This example searches 11 crystals that contain gallium for a band gap of 2.090 eV, within 0.100 eV. Using SIESTA 5.4.2 with WC, we calculate the candidates one by one. The crystal structures were relaxed beforehand with PBEsol, a different method from the one used for these values.

We start from the mean atomic mass, which is known for all candidates. It is listed here:

| candidate | structure | mean atomic mass (u) |
|---|---|---|
| AlGaSbAs | P3m1 | 73.35 |
| Ga3AlN4 | P3m1 | 36.52 |
| Ga5As4P | R3m | 67.93 |
| Al2Ga3Bi2P3 | R3m | 77.40 |
| Y2AlGaO6 | R3 | 37.05 |
| Ga6Sb2As3P | P1 | 76.47 |
| Sc2GaN3 | I4/mmm | 33.61 |
| Al2Ga3Bi2Sb3 | R3m | 104.64 |
| AlGa2In3Sb6 | P3m1 | 103.45 |
| YGa2InN4 | R3m | 49.90 |
| Ga2InN3 | Cmc2_1 | 49.38 |

Among crystals that contain gallium, earlier results show a general pattern: where the mean atomic mass is higher, the band gap is mostly smaller. This helps guide the search. We begin with Y2AlGaO6. Its band gap comes out as 4.957 eV. This is too high, so a crystal with a higher mean atomic mass comes next: Ga6Sb2As3P, with 76.47 u. It gives 0.217 eV. Joining the last two results with a straight line points to a mean atomic mass near 60.89 u. The closest remaining candidate is Ga5As4P, at 67.93 u, which yields 0.721 eV. A straight line through the last two results puts the target at a mean atomic mass of about 44.73 u. Of the remaining candidates, Ga2InN3 comes nearest, with 49.38 u, and gives 1.094 eV. After four runs, it is worth taking stock. The rule behind the search, together with the values computed so far, places the wanted mean atomic mass between 37.05 u and 49.38 u. None of the candidates left to try has a value in that interval, so the search stops at this point. Of the crystals computed, Ga2InN3 came closest, at 1.094 eV.